Search of crystals that contain sulfur for a specified value of shear modulus

The aim is to identify which of 11 crystals that contain sulfur has a shear modulus of 23.5 GPa, within 0.8 GPa. The shear modulus is calculated for one candidate at a time, using PET-OMat-S+D3(BJ) in UPET 0.3.1.

The following table gives the formation energy of each candidate, taken from previous calculations.

| candidate | formation energy (eV/atom) |
|---|---|
| Ga2Sb2Te3S3 (Cm) | -0.32 |
| Bi2TeS2 (R-3m) | -0.33 |
| GaInS3 (Cc) | -0.69 |
| Cd5TeSe2S2 (R3m) | -0.54 |
| Y4MgZnS8 (F-43m) | -1.91 |
| WMo3S8 (Cmcm) | -1.00 |
| W3MoTe3Se4S (Pm) | -0.44 |
| Cd3HgTe2SeS (Cm) | -0.37 |
| HfSn2S6 (C2/m) | -0.90 |
| Bi4Sb4Te3Se3S6 (Pm) | -0.28 |
| BiSbS2Br2 (Pmn2_1) | -0.70 |

In earlier results for crystals that contain sulfur, those with a higher formation energy have mostly shown a lower shear modulus. The search makes use of this relation when selecting candidates. BiSbS2Br2 is taken as the first candidate. The calculated shear modulus is 14.1 GPa. This is too low, so a crystal with a lower formation energy is chosen next: WMo3S8, with a formation energy of -1.00 eV/atom. It gives 36.8 GPa. A linear estimate from the two most recent results puts the target near a formation energy of -0.82 eV/atom. The nearest remaining candidate is HfSn2S6 (-0.90 eV/atom), which yields 23.4 GPa. The value agrees with the target of 23.5 GPa within the tolerance, so this crystal is the one being looked for.